## Ba2Ni5Ge4 (C2/m): the in-plane stress as a function of the biaxial strain in the (010) plane

The aim is to find the biaxial strain in the (010) plane at which Ba2Ni5Ge4 (C2/m) has an in-plane stress of -1.487 GPa, to within 0.300 GPa. Each run uses r2SCAN in VASP. Results can be obtained at -1.6, -0.8, +0.8 and +1.6 %, but not at intermediate settings.

Run one is made at +0.8 % and gives 1.214 GPa.

It is established that more stretching needs more tensile stress. With the value so far too high, the search continues at -1.6 %. The result is -2.727 GPa.

A linear estimate from the last two results puts the target near -0.84 %. The closest setting available, -0.8 %, gives -1.304 GPa.

The search ends here, after three runs. The result is within the tolerance.

Below, the same runs appear in tabular form, earliest first.

| strain (%) | in-plane stress (GPa) |
|---|---|
| 0.8 | 1.214 |
| -1.6 | -2.727 |
| -0.8 | -1.304 |